Among 10 crystals that contain zinc, we looked for one with a Young's modulus of 194.96 GPa, allowing 5.00 GPa, and evaluated the candidates one by one with MACE-MPA-0 in MACE. From earlier calculations, the candidates have the following values of mean nearest-neighbour distance.

| candidate | structure | mean nearest-neighbour distance (Å) |
|---|---|---|
| LaZn2SbO6 | R-3 | 2.06 |
| LiZnP | half-Heusler | 2.49 |
| Mn5ZnIr2 | Amm2 | 2.61 |
| ZnAu | CsCl type | 2.76 |
| ZnAlInO4 | Imma | 1.99 |
| ZnSiN2 | P3m1 | 1.80 |
| ScZnTl | P6_3/mmc | 2.83 |
| Mg2Zn2CdO5 | R3m | 2.01 |
| CaZn5O6 | P31m | 2.02 |
| ZnAl4CdO8 | C2/m | 1.89 |

For crystals that contain zinc, earlier results show a lower Young's modulus mostly where the mean nearest-neighbour distance is larger, so this trend guides the search.

Starting with CaZn5O6, we obtain 88.10 GPa.

Since the result is too low, we chose ZnSiN2, whose mean nearest-neighbour distance is smaller at 1.80 Å, and obtained 222.33 GPa.

Joining the last two results by a straight line suggests a mean nearest-neighbour distance of roughly 1.84 Å. The closest remaining candidate is ZnAl4CdO8, at 1.89 Å, which yields 220.48 GPa.

This is too high, so we turned to a crystal with a larger mean nearest-neighbour distance: Mg2Zn2CdO5, whose mean nearest-neighbour distance is 2.01 Å, gives 99.36 GPa.

The last two results, taken on a straight line, call for a mean nearest-neighbour distance near 1.92 Å, and the best match remaining, ZnAlInO4 with 1.99 Å, gives 191.85 GPa.

That is close enough to the target, 194.96 GPa, and the search ends with this crystal after five runs.